**How the pressure sets the lattice parameter a of LaSe (rock salt)**

In this example, the question is at which pressure the lattice parameter a of LaSe (rock salt) reaches 6.02 Å, within 0.01 Å. To answer it, we run calculations with PET-OMat-S in UPET 0.3.1. In this tutorial, the only settings we can run are 0, 1.5, 3 and 6 GPa.

As a first run, we take 0 GPa. This gives 6.10 Å. So far the value is too high. Since pressure usually shortens the lattice parameters, the next setting should lie on the side this points to, so we try 3 GPa. It gives 6.02 Å. Since this lies within the tolerance, no further runs are needed.